At which biaxial strain in the (001) plane does the mean nearest-neighbour distance of Ti2CuS4 (spinel) come to 2.3254 Å? The tolerance is 0.0020 Å. Runs are done with PBE in VASP 6.6.1. The choice is limited to -2, -1, 0, +1 and +2 %. Runs at other settings are not possible.

Starting point: +1 %. Result: 2.3188 Å.

The result is too low. From physics, stretching a crystal usually moves its atoms apart. That points to +2 % as the next setting. +2 % gives 2.3258 Å.

This lies within the tolerance. The search ends.

Between the runs, interpolation gives about +1.94 % for exactly 2.3254 Å.